We sought, among 8 crystals that contain gold, a crystal with an effective electron mass of 1.0 mₑ to within 0.1 mₑ. Candidates were calculated one after another with PW91 using VASP. Structural relaxation had been carried out beforehand using PBEsol.

The band gap of each candidate, known from earlier calculations, is listed in the following table.

```json
[
  {"candidate": "CuAuRe2O8 (I-4)", "band gap (eV)": 0.80},
  {"candidate": "AgAuRe2O8 (I-4)", "band gap (eV)": 1.19},
  {"candidate": "GaAuS2 (R-3m)", "band gap (eV)": 0.65},
  {"candidate": "Ga2CuAuO4 (P-6m2)", "band gap (eV)": 0.30},
  {"candidate": "Zr2CoAuSn2 (R3m)", "band gap (eV)": 0.85},
  {"candidate": "Au8SO3 (P-42m)", "band gap (eV)": 0.46},
  {"candidate": "In2Au2S3O3 (C2)", "band gap (eV)": 0.43},
  {"candidate": "Zr2AuRhSn2 (R3m)", "band gap (eV)": 0.93}
]
```

Among crystals that contain gold, a larger band gap has mostly been found together with a larger effective electron mass in earlier results, and the selection of candidates was guided accordingly.

We began with Ga2CuAuO4, for which the effective electron mass is 0.4 mₑ. Since the result is too low, Zr2CoAuSn2, whose band gap is larger at 0.85 eV, was calculated next, giving 1.2 mₑ. Fitting a straight line to the last two points, the target corresponds to a band gap near 0.71 eV. GaAuS2, at 0.65 eV, is the nearest candidate left and yields 0.3 mₑ. Linear estimation from the two most recent results points to a band gap of about 0.81 eV. Among the remaining crystals, CuAuRe2O8, with 0.80 eV, is closest and gave 1.0 mₑ. As this value matches the target within the tolerance, the search ends with this crystal, after four runs in total.